# Which pressure gives TeSO6 (R-3) the wanted minimum direct gap

The task is to find the pressure that gives TeSO6 (R-3) a minimum direct gap of 1.610 eV within 0.010 eV. Each run is a PBEsol calculation in VASP. Calculations can only be done at 0, 1.5, 3 and 4.5 GPa.

At 0 GPa, the first calculation gives 1.464 eV. The opening run was at the limit of the settings and gave too low a value. All other settings are therefore on the same side, and 1.5 GPa came next. It returned 1.522 eV. The direction was right, but the step was too small. Going further to 3 GPa gives 1.578 eV. Linearly, the last two runs point to about 3.9 GPa. The nearest setting is 4.5 GPa, and the calculation there gives 1.633 eV. There is no setting between 3 GPa and 4.5 GPa, and the target of 1.610 eV sits between their results without either being within the tolerance. The closest is 4.5 GPa, giving 1.633 eV. A linear estimate for the target is about 3.9 GPa.

For reference, this is the full list of runs, in the sequence they were carried out:

| pressure (GPa) | minimum direct gap (eV) |
|---|---|
| 0 | 1.464 |
| 1.5 | 1.522 |
| 3 | 1.578 |
| 4.5 | 1.633 |